## Search over thickness of a film with (111) faces for a target mean nearest-neighbour distance in Ni (fcc)

For Ni (fcc), we look for the thickness of a film with (111) faces that gives a mean nearest-neighbour distance of 2.472 Å within 0.001 Å, using EAM calculations in LAMMPS 22 Jul 2025. We restrict the calculations to the settings 6, 10, 14 and 18 Å, since the setup admits no others.

We start at 6 Å and obtain 2.466 Å. With the first setting at the edge of the range and its value too low, the search has only one direction to go. It proceeds to 10 Å, which gives 2.472 Å. With this result inside the tolerance around the target of 2.472 Å, the search concludes after two runs.